Finding the biaxial strain in the (0001) plane that gives Na2TiMoO6 (R3) the wanted mean nearest-neighbour distance

At which biaxial strain in the (0001) plane does Na2TiMoO6 (R3) have a mean nearest-neighbour distance of 1.952 Å? We accept a deviation of 0.003 Å. The calculations use PET-OMAD-S in UPET. The available settings are -3, -1.5, 0, +1.5 and +3 %. No other values can be used.

The search starts at 0 %, with a result of 1.939 Å. With +3 % we get 1.967 Å. We chose this setting because the last value was too low and stretching a crystal usually moves its atoms apart. We draw a straight line through the last two results. It meets the target at about +1.4 %. We run at +1.5 %, the closest setting we have, and get 1.954 Å. That meets the target of 1.952 Å. No more runs are needed.

The table below lists all runs in the order in which they were made.

| strain (%) | mean nearest-neighbour distance (Å) |
|---|---|
| 0 | 1.939 |
| 3 | 1.967 |
| 1.5 | 1.954 |